The question here is which of 12 crystals of three elements has a Debye temperature of 531.76 K, within 20.00 K. The Debye temperature is calculated with SevenNet-0 in SevenNet 0.13.0, one candidate at a time.

The following table lists the known mean atomic mass of each candidate.

| candidate | mean atomic mass (u) |
|---|---|
| Al2WMo5 (P-4m2) | 89.69 |
| V3CdN (Pm-3m) | 55.85 |
| Co2NiPd (Pmmm) | 70.74 |
| GaAlN2 (P3m1) | 31.18 |
| FeCoPd4 (Cm) | 90.08 |
| NbMoN2 (Pmm2) | 54.22 |
| VCr2N3 (P-6m2) | 32.83 |
| LiNiO2 (P4/mmm) | 24.41 |
| LiTaTe2 (P6_3/mmc) | 110.77 |
| NiAs2O6 (P-31m) | 33.84 |
| AlAuTe2 (R3m) | 119.79 |
| Zr2InC (P6_3/mmc) | 77.32 |

Among crystals of three elements, a higher mean atomic mass has mostly gone with a lower Debye temperature in earlier results. We use this to pick the next candidate.

Starting with Al2WMo5, we obtain 414.45 K. The value lies below the target. The next candidate, Co2NiPd, has a lower mean atomic mass of 70.74 u and yields 379.17 K. The rule of thumb fails for Co2NiPd, whose result lies further from the target. So the mean atomic mass is not the only thing that counts. We continue the search. Since the value falls short of the target, NiAs2O6 was taken next because of its lower mean atomic mass of 33.84 u. The result is 527.86 K. So this is the crystal that was looked for, and no further candidates need to be checked.